The aim was to find the share of C replaced by Ge for which the lattice parameter a of SnC (zinc blende) equals 5.831 Å to within 0.050 Å. To this end, PET-OMAD-S calculations were run with UPET. For this search, computations are limited to the settings 0, 25, 75 and 100 %.

The starting point was 25 %, for which 5.311 Å was found. With the value below the target and only one run available, a second point was required. At 100 %, 6.110 Å was obtained. According to a straight line through the last two runs, the target lies at about 74 %. The closest setting available, 75 %, gave 5.839 Å. The tolerance is met, and the search is concluded with three runs in total.